## Adjusting the pressure to set the width of the top valence band of PbTe (rock salt)

Let us ask at what pressure the width of the top valence band of PbTe (rock salt) equals 2.46 eV, allowing a tolerance of 0.06 eV. The answer comes from calculations with r2SCAN, made in the unnamed code. For this question the available settings are -2, -1, 0, 0.9, 4.5, 9, 15 and 22.5 GPa, and the answer must be drawn from among them.

A first calculation at 0 GPa yields 2.77 eV. Too high, then. To learn which way the value moves, a second run is made at 15 GPa, yielding 4.38 eV.

Drawing a straight line through the last two results, we expect the target at about -2.89 GPa. The closest setting we can use is -2 GPa. It gives 2.45 eV. This is close enough to the target, and no further run is needed.